This search concerns WS2 (P6_3/mmc): which biaxial strain in the (0001) plane brings its mean nearest-neighbour distance to 2.4279 Å, within 0.0010 Å? Each run is a calculation with PBE+D3(BJ) in VASP 6.6.1. The available settings are limited to -1.5, 0, +1.5 and +3 %, and no runs can be made at other values.

The first run, at 0 %, gives 2.4074 Å. The value obtained is too low. Physically, stretching a crystal usually moves its atoms apart. The search accordingly proceeds to +1.5 %, with a result of 2.4173 Å. A linear estimate through the two latest runs gives about +3.1 %. The run at the nearest setting, +3 %, yields 2.4280 Å. This value meets the tolerance, and no further runs are needed.

The runs described above are tabulated here in chronological order.

```
strain (%)  mean nearest-neighbour distance (Å)
0                                        2.4074
1.5                                      2.4173
3                                        2.4280
```